Elastic constant C11 as a selection criterion for crystals of space group P-3m1 that contain sulfur

Among 10 crystals of space group P-3m1 that contain sulfur, the one with an elastic constant C11 of 147.6 GPa, within 1.0 GPa, is sought. The elastic constant C11 is calculated with PET-MAD-S 1.6 in UPET for one candidate at a time.

Below, each candidate is listed with its mean nearest-neighbour distance from earlier calculations.

```
candidate,mean nearest-neighbour distance (Å)
HgPb2S3,2.9008
Pb3Se2S,3.0427
Sr3SeS2,3.0497
Ge2SnS3,2.7552
Ba2ZrHfS6,2.7234
Ge2PbS3,2.7744
KTiS2,2.6468
CdPb2S3,2.8853
WMo2S9,2.3243
Sb3Se2S,2.9176
```

Among crystals of space group P-3m1 that contain sulfur, earlier results show that the elastic constant C11 is mostly lower where the mean nearest-neighbour distance is larger. The candidates are chosen with this in mind. The search starts with Pb3Se2S, which gives 81.1 GPa. A smaller mean nearest-neighbour distance is sought in the next candidate because the last result lies below the target. This leads to WMo2S9, with 2.3243 Å, which gives 147.1 GPa. With this result inside the tolerance, the crystal is identified as the one sought, after two runs.